**Controlling the product of resistivity and mean free path of In (I4/mmm) with the pressure**

We want to find the pressure at which the product of resistivity and mean free path of In (I4/mmm) reaches 6.752 ×10⁻¹⁶ Ω m², within 0.020 ×10⁻¹⁶ Ω m². To answer this, we run AM05 calculations in Elk. The crystal structures were not relaxed with the same method. That step had already been done with PBEsol. Calculations can be run only at the settings 0, 0.5, 1 and 1.5 GPa.

We begin at 1.5 GPa, which gives 6.707 ×10⁻¹⁶ Ω m². Since the first run sat at an extreme setting and gave too low a value, only one direction is left to search. The next run used 1 GPa. It gave 6.784 ×10⁻¹⁶ Ω m². Since the neighbouring settings 1 GPa and 1.5 GPa give results on either side of the target of 6.752 ×10⁻¹⁶ Ω m², and both fall outside the tolerance, the search cannot succeed with the settings available. The nearer result belongs to 1 GPa, at 6.784 ×10⁻¹⁶ Ω m². Linear interpolation between the two suggests a setting of about 1.21 GPa.